Pressure as a means to set the Drude plasma energy of Au (fcc)

This search seeks the pressure at which the Drude plasma energy of Au (fcc) equals 9.04 eV within 0.01 eV, computed with PBEsol in the unnamed code. The accessible settings are restricted to 0, 2, 4 and 8 GPa.

The run at 0 GPa returns 8.94 eV.

An end setting was tried first, and its result fell below the target. Settings on one side are left, so 4 GPa is run next, yielding 9.04 eV.

This meets the target of 9.04 eV within tolerance, ending the search after two runs.